## Screening crystals that contain molybdenum by density of states near the Fermi level

The question here is which of 10 crystals that contain molybdenum has a density of states near the Fermi level of 0.975 states/eV per atom, within 0.020 states/eV per atom. We calculate the density of states near the Fermi level for one candidate at a time, using r2SCAN in VASP. Before these calculations, the structures were relaxed with a different method, PBE.

We start from the known mean atomic mass of each candidate, listed here.

| candidate | structure | mean atomic mass (u) |
|---|---|---|
| WMo3N4 | P-6m2 | 66 |
| AlMoN | P4/nmm | 46 |
| TiMoN | R3m | 53 |
| ZrMoN2 | R-3m | 54 |
| La2MgMoO6 | R-3 | 49 |
| ZnMo3N | Pm-3m | 73 |
| RuMo | WC type | 99 |
| VMo3P4 | Pmm2 | 58 |
| Ta2MoSi6 | C222 | 70 |
| CoIrMo6 | Pm-3 | 103 |

For crystals that contain molybdenum, earlier calculations show that the density of states near the Fermi level is mostly higher where the mean atomic mass is higher. We made use of this trend when choosing candidates. First we calculate ZnMo3N and obtain 0.636 states/eV per atom. The last result falls short, so we go to CoIrMo6, where the mean atomic mass is higher (103 u). The calculation gives 0.971 states/eV per atom. This is within the tolerance of the target value, so this crystal is the one we wanted and no further candidates need to be checked.